Matching a set Debye temperature within crystals that contain germanium

The target is a Debye temperature of 533.0 K, with a tolerance of 10.0 K, among 11 crystals that contain germanium. Each candidate is calculated in turn with HSE06 in VASP 6.6.1. For each candidate, the volume per atom is already known from earlier calculations:

| candidate | volume per atom (Å³) |
|---|---|
| ZrSiGeSnO8 (I-4m2) | 11.18 |
| CdGeP2 (I-42d) | 22.46 |
| NbCoGe (half-Heusler) | 14.92 |
| MgGeAsP (I2_12_12_1) | 23.22 |
| Nb4Co4Si3Ge (P-43m) | 14.47 |
| SiGeSn2O8 (I-4m2) | 10.95 |
| Zr2SiGeO8 (I-4m2) | 11.30 |
| Hf2SiGeO8 (I-4m2) | 11.07 |
| Nb2Co2SiGe (P-4m2) | 14.62 |
| SiGe (P6_3mc) | 21.30 |
| MgGeSbAs (I2_12_12_1) | 27.77 |

Guided by earlier results for crystals that contain germanium, the search assumes that a larger volume per atom mostly means a lower Debye temperature.

Starting with ZrSiGeSnO8, the calculation gives 616.0 K. Too high. The search turns to NbCoGe, whose volume per atom of 14.92 Å³ is larger, and finds 499.7 K. A straight line through the last two results puts the target at a volume per atom of about 13.85 Å³. Of the remaining candidates, Nb4Co4Si3Ge comes nearest (14.47 Å³), and it gives 556.0 K. The result exceeds the target. Moving to a larger volume per atom, the next candidate is Nb2Co2SiGe (14.62 Å³), which gives 536.3 K. Here the search is complete. This is the crystal that matches 533.0 K.